# Dependence of the mean nearest-neighbour distance of GeO2 (rutile) on the shear strain between [100] and [001] and search for a target value

The aim is to identify the shear strain between [100] and [001] for which the mean nearest-neighbour distance of GeO2 (rutile) equals 1.8425 Å to within 0.0020 Å. This is addressed by calculations with UPET 0.3.1 at the PET-MAD-S 1.6 level. Runs can be carried out at 0, +2.25, +4.5 and +6.75 % and at no other settings.

The search is started at 0 %, which yields 1.8767 Å. Since the value at the extreme setting used first was too high, the search was continued on the only remaining side, with +4.5 %. A value of 1.8543 Å was obtained. The last two runs define a straight line that meets the target near +6.9 %. The closest setting that can be used is +6.75 %, which gives 1.8435 Å. With 1.8435 Å at +6.75 %, the target is met. In total, three runs were required.